The task was to find the pressure that brought the maximum atomic spin moment of Fe13Sn3 (Pm-3m) to 2.544 μB, within 0.004 μB. Calculations were done with PBEsol in VASP 6.6.1. The search was limited to the settings for which runs were possible, namely 0, 2.5, 5 and 10 GPa.

A first run at 0 GPa gave 2.624 μB. With the first run at one end of the range and its value too high, the remaining settings all lay on one side. We ran 2.5 GPa next and obtained 2.600 μB.

A straight line through the last two runs reached the target at about 8.3 GPa. The nearest available setting was 10 GPa, which gave 2.542 μB. This met the target of 2.544 μB within the tolerance after three runs in total.